Search for the strain along [001] under uniaxial stress that gives BaSrTi2O6 (Pmm2) a target density

At which strain along [001] under uniaxial stress does BaSrTi2O6 (Pmm2) have a density of 5.508 g/cm³? A deviation of up to 0.007 g/cm³ is accepted. The search uses r2SCAN calculations run in VASP. The set of accessible settings is limited to 0, +0.8, +1.6 and +2.4 %.

Run 1: +0.8 %. Result: 5.522 g/cm³. The last result was too high. It follows from physics that stretching a crystal usually lowers its density. The search accordingly proceeds to +1.6 %. The run gives 5.489 g/cm³. Between +0.8 % and +1.6 % there is no further setting. Their results enclose the target of 5.508 g/cm³. Each result is outside the tolerance. The nearest is +0.8 %. It gives 5.522 g/cm³. The target would be reached at about +1.14 % on a straight line.